Problem: which of 13 films with (10-10) faces has a density of states near the Fermi level of 0.605 states/eV per atom, within 0.040 states/eV per atom? The density of states near the Fermi level is calculated with PBEsol in VASP 6.6.1, one candidate at a time.

From earlier calculations, the mean nearest-neighbour distance of every candidate is known. The values are:

```
candidate          crystal structure                     film  mean nearest-neighbour distance (Å)
YOs2(10-10)                 P6_3/mmc                   13.6 Å                                2.678
ZrHfN2(10-10)                   R-3m                    5.5 Å                                2.064
HfReSi(10-10)                  P-62m                    6.0 Å                                2.537
Sc2Al(10-10)                P6_3/mmc                    4.2 Å                                2.817
Cu3AuSn4(10-10)                P-3m1                   10.8 Å                                2.578
CoNi2Si6(10-10)                P-3m1                   13.1 Å                                2.276
ZrHf(10-10)                     R-3m                    5.4 Å                                2.938
In3Ni5Bi2(10-10)                   –   8 Å, Bi at the surface                                2.586
Y3Mg3AlTl2(10-10)                  –  13 Å, Al at the surface                                2.940
ScAgGe(10-10)                  P-62m                    9.8 Å                                2.671
Hf3CN2(10-10)                 P6_322                   14.2 Å                                2.204
MgAgPtSi(10-10)                    –   7 Å, Ag at the surface                                2.516
CuBi(10-10)                NiAs type                   15.0 Å                                2.635
```

Among films with (10-10) faces, a larger mean nearest-neighbour distance has mostly gone with a higher density of states near the Fermi level in earlier results. The search uses this as a guide. We start with Y3Mg3AlTl2(10-10). The result is 0.755 states/eV per atom. Too high, so a smaller mean nearest-neighbour distance is chosen: Sc2Al(10-10), at 2.817 Å. Result: 1.419 states/eV per atom. The rule of thumb fails for Sc2Al(10-10), whose result moved away from the target. So the mean nearest-neighbour distance is not sufficient as a guide, and the search proceeds. Since the value exceeds the target, we move to a smaller mean nearest-neighbour distance and take Hf3CN2(10-10), whose mean nearest-neighbour distance is 2.204 Å. The result is 0.425 states/eV per atom. From the last two results, a straight line places the target near a mean nearest-neighbour distance of 2.315 Å. Nearest among those left: CoNi2Si6(10-10) (2.276 Å). Result: 0.278 states/eV per atom. The result for CoNi2Si6(10-10) moved away from the target, against the rule of thumb. The mean nearest-neighbour distance is therefore not all that counts. The search continues. Since the value is below the target, we move to a larger mean nearest-neighbour distance and take MgAgPtSi(10-10), whose mean nearest-neighbour distance is 2.516 Å. The result is 0.475 states/eV per atom. The linear estimate from the last two results is a mean nearest-neighbour distance of about 2.674 Å. The closest remaining candidate is ScAgGe(10-10), at 2.671 Å, which gives 0.607 states/eV per atom. This is the crystal that was looked for. The search took six runs.